The task is to find, among 10 crystals that contain tin, a crystal whose maximum zone-centre phonon frequency without LO shift is 318 cm⁻¹ to within 20 cm⁻¹. Each candidate is calculated separately using SIESTA 5.4.2 with revPBE. The following table lists the known mean atomic mass for each candidate.

```
candidate             mean atomic mass (u)
CdSnSeS (Pmm2)                        85.5
SnSiO4 (Cmmm)                         35.1
Mg2Sn (antifluorite)                  55.8
ZnSnAs2 (I-42d)                       83.5
ZnSnN2 (P3m1)                         53.0
MgSnN2 (P3m1)                         42.8
MgSnP2 (P3m1)                         51.2
SiSn (rock salt)                      73.4
Ba2ZrSnO6 (P4/mmm)                    58.1
MgSnAs2 (P3m1)                        73.2
```

Among crystals that contain tin, earlier results show that a higher mean atomic mass mostly goes with a lower maximum zone-centre phonon frequency without LO shift. I let this guide which candidate to try.

The first candidate is ZnSnAs2, with a maximum zone-centre phonon frequency without LO shift of 216 cm⁻¹.

The value is too low. So the next pick is SiSn, whose mean atomic mass is lower, at 73.4 u. It gives 175 cm⁻¹.

The result for SiSn moved away from the target, against the rule of thumb, so the mean atomic mass is not all that counts. I continue the search. Since the result is too low, I moved to Ba2ZrSnO6, whose mean atomic mass is lower at 58.1 u. The result is 668 cm⁻¹.

From a linear estimate over the last two runs, the mean atomic mass should be about 69.0 u. The closest remaining candidate is MgSnAs2 at 73.2 u, which gives 313 cm⁻¹.

I therefore ended the search here, since this is the crystal I set out to find.